Which of 13 crystals that contain arsenic has a band gap of 1.282 eV, within 0.050 eV? The band gap is computed one candidate at a time with WC in Elk 10.4.9. All structures had been relaxed with PBEsol before these runs.

Known mean atomic mass of each candidate:

```
candidate         structure  mean atomic mass (u)
AlGaIn2Bi2As2          Pmm2                 111.8
Ga2AsP                P-4m2                  61.3
Ba2AsCl                R-3m                  96.3
AlGa3As2P2             Cmm2                  56.0
Ga2In2SbAs3              Pm                  89.5
Ga2AsP                 P3m1                  61.3
LiMgAs         half-Heusler                  35.4
AlAs            zinc blende                  51.0
KHgAs              P6_3/mmc                 104.9
Ga2SbAs                Pmm2                  84.0
CaMg2As2              P-3m1                  47.7
Al4Sb3As              P-43m                  68.5
AlGaIn2Sb2As2            Cm                  90.0
```

Going by past results for crystals that contain arsenic, those with a higher mean atomic mass mostly show a smaller band gap, and the candidate is chosen accordingly.

Starting with Ba2AsCl: 0.983 eV.

Too low. A lower mean atomic mass should help, so the next candidate is Ga2SbAs, with a mean atomic mass of 84.0 u. It gives 0.000 eV.

The result of Ga2SbAs moved away from the target, so the mean atomic mass is only part of the picture. As the value fell short of the target, LiMgAs, whose mean atomic mass is lower at 35.4 u, was calculated next and gave 1.259 eV.

It matches 1.282 eV, which ends the search after three runs.